The density of states near the Fermi level was to come to 0.315 states/eV per atom, within 0.010 states/eV per atom, for one of 8 crystals of space group I4mm that contain carbon. The candidates were calculated singly with LDA in GPAW.

Values of the mean nearest-neighbour distance from earlier calculations are given below for all candidates.

| candidate | mean nearest-neighbour distance (Å) |
|---|---|
| HfTaNbC3 | 2.2100 |
| LaBC | 1.7942 |
| TaNbCrC3 | 2.0796 |
| TiTaNbC3 | 2.1484 |
| TaNbMoC3 | 2.1656 |
| CeBC | 1.7549 |
| TaNbVC3 | 2.1122 |
| TaNbWC3 | 2.1668 |

The choice was guided by earlier results for crystals of space group I4mm that contain carbon, in which a larger mean nearest-neighbour distance mostly went with a lower density of states near the Fermi level.

The calculation for TaNbWC3, taken first, gave 0.378 states/eV per atom. Too high, so the search moved to a larger mean nearest-neighbour distance, choosing HfTaNbC3 at 2.2100 Å. It gave 0.306 states/eV per atom. The crystal sought had been found, after two runs.